This search covers 12 phosphorus-doped crystals that contain sulfur. The goal is a maximum gap near the Fermi level of 0.90 eV, within 0.08 eV. Candidates are calculated one at a time with HSE06 in the unnamed plane-wave code.

Previous calculations provide the change in volume per atom for all candidates. They are listed in the following table.

\begin{tabular}{lrrr}
\hline
candidate & crystal structure & defect & change in volume (\%) \\
\hline
BaAl2Se2S2 & Cccm & P-doped, cell of 28 atoms & 0.4 \\
In2SeS2 & I4\_1md & P-doped, cell of 40 atoms & 1.0 \\
Bi2S3O12 & C2/c & P-doped, cell of 34 atoms & 1.4 \\
Cd5S4O & I-4m2 & P-doped, cell of 30 atoms & 0.3 \\
HgS & zinc blende & P-doped, cell of 32 atoms & -0.3 \\
Mg6Se5S & C2/m & P-doped, cell of 48 atoms & 0.3 \\
ZnGa2S4 & P-42m & P-doped, cell of 28 atoms & 0.9 \\
AgSbS & Pnma & P-doped, cell of 24 atoms & -0.5 \\
ZnHg3Se2S2 & Pmm2 & P-doped, cell of 32 atoms & -0.2 \\
Cu2GeTeS2 & Imm2 & P-doped, cell of 30 atoms & -0.1 \\
LaGaS2O & Pbcm & P-doped, cell of 40 atoms & 3.7 \\
ZnCd6Se3S4 & R3m & P-doped, cell of 42 atoms & 0.0 \\
\hline
\end{tabular}

Earlier results for phosphorus-doped crystals that contain sulfur show a trend. Those with a larger change in volume per atom mostly have a larger maximum gap near the Fermi level. We use this to choose the next candidate.

The first candidate is P-doped AgSbS. Its maximum gap near the Fermi level comes out as 0.34 eV. Too low. We move to a larger change in volume per atom and choose P-doped Cd5S4O (0.3 %). The result is 0.85 eV. The result is close enough to the target. This crystal is the answer.